**Volume per atom of CsAuBr2Cl (Cm) as a function of biaxial strain in the (100) plane**

The task is to determine the biaxial strain in the (100) plane at which the volume per atom of CsAuBr2Cl (Cm) reaches 32.196 Å³, within 0.060 Å³. This is addressed by calculations with PBEsol in GPAW 26.7.0. Only the following settings can be evaluated: -2, -1, 0, +1 and +2 %.

At 0 %, the initial run gives 31.842 Å³.

With the result too low, the next setting is chosen on the side indicated by physics: stretching a crystal usually gives it more volume. The run at +1 % returns 32.165 Å³. This meets the tolerance, and the search is complete after two runs.